Finding the biaxial strain in the (001) plane that gives Mn2ZnPd (P4/mmm) its wanted volume per atom

At which biaxial strain in the (001) plane does the volume per atom of Mn2ZnPd (P4/mmm) reach 14.59 Å³, within 0.02 Å³? Calculations with PET-OMat-S in UPET answer this. The available runs use -1.2, 0, +1.2 and +2.4 %, and nothing lies in between.

The first run, at 0 %, gives 14.69 Å³. So far the value is too high. We know that stretching a crystal usually gives it more volume. This points to -1.2 % as the next setting, and it yields 14.59 Å³. This meets the target of 14.59 Å³ within the tolerance, after two runs in total.